The question is at which share of Pt replaced by Ni the lattice parameter b of Pt4Si3Ge (Pm) reaches 3.66 Å, within 0.01 Å. I answered it with PBE calculations in VASP. Settings other than 0, 25, 50, 75 and 100 % cannot be run.

At 100 %, the first run gives 3.38 Å.

With the first run at the limit of the range giving a value that was too low, every remaining setting lies on one side of it. Next in line was 75 %, which gave 3.46 Å.

Right direction, too short a step. Going further, to 25 %, gives 3.60 Å.

From a straight line through the last two points, the target falls at about 4 %. At 0 %, the nearest setting, the result is 3.66 Å.

This meets the target of 3.66 Å within the tolerance, and the search stops after four runs.